For HfW2 (cubic Laves), which strain along [111] under uniaxial stress gives a density of 16.445 g/cm³, within 0.007 g/cm³? I find out by running PBE calculations in Quantum ESPRESSO 7.5. Runs are available at -1, -0.5, 0, +0.5 and +1 % and at no other setting.

At 0 %, the first result is 16.413 g/cm³.

The value so far is too low. Since stretching a crystal usually lowers its density, I know which side to search on, and I try -0.5 % next. It gives 16.445 g/cm³.

This meets the target of 16.445 g/cm³ within the tolerance, and the search stops.